Using PBEsol in VASP 6.6.1, I looked for the biaxial strain in the (0001) plane at which the volume per atom of NaScO2 (R-3m) equals 12.266 Å³ to within 0.050 Å³. The settings available to me were limited to 0, +1.5, +3 and +4.5 %.

The first calculation, at 0 %, comes out at 11.623 Å³. So far the value was too low. It is well established that stretching a crystal usually gives it more volume, so the next setting to try was +3 %, and it gave 12.161 Å³.

I moved the right way but fell short, so next came +4.5 %, which gives 12.428 Å³. So the target of 12.266 Å³ cannot be hit with the settings on offer. It lies between the results for the neighbours +3 % and +4.5 %, neither within the tolerance. The best of the two is +3 %, with 12.161 Å³. If the value changed in a straight line between them, it would reach the target at about +3.6 %.